**Selecting a crystal from crystals of three elements by its mean nearest-neighbour distance**

The question in this part is which of 11 crystals of three elements has a mean nearest-neighbour distance of 2.83 Å, within 0.04 Å, where the mean nearest-neighbour distance is calculated for one candidate at a time with AM05 in ABINIT 10.8.3. The mean atomic mass of every candidate is already known and is listed in the table below.

```json
[
  {"candidate": "Li2As2C", "structure": "I4/mmm", "mean atomic mass (u)": 35.1},
  {"candidate": "Rb3ScCl6", "structure": "Fm-3m", "mean atomic mass (u)": 51.4},
  {"candidate": "Ca3PbO", "structure": "Pm-3m", "mean atomic mass (u)": 68.7},
  {"candidate": "Al2PN", "structure": "R3m", "mean atomic mass (u)": 24.7},
  {"candidate": "BaNaF3", "structure": "cubic perovskite", "mean atomic mass (u)": 43.5},
  {"candidate": "MgZnO2", "structure": "P-4m2", "mean atomic mass (u)": 30.4},
  {"candidate": "Sr2SeS", "structure": "P4/mmm", "mean atomic mass (u)": 71.6},
  {"candidate": "Al5InN6", "structure": "R3", "mean atomic mass (u)": 27.8},
  {"candidate": "K3ScCl6", "structure": "Fm-3m", "mean atomic mass (u)": 37.5},
  {"candidate": "Cs3ScCl6", "structure": "Fm-3m", "mean atomic mass (u)": 65.6},
  {"candidate": "SrMgO2", "structure": "P4/mmm", "mean atomic mass (u)": 36.0}
]
```

Among crystals of three elements, previous results suggest that when the mean atomic mass is higher, the mean nearest-neighbour distance is mostly larger too, so this relation was used to select candidates. The first calculation was done for SrMgO2, and the result is 2.39 Å. As this is too low, a crystal with a higher mean atomic mass was needed, so Rb3ScCl6 (mean atomic mass of 51.4 u) came next and gave 2.83 Å. That is within the tolerance, which identifies this crystal as the one being searched for.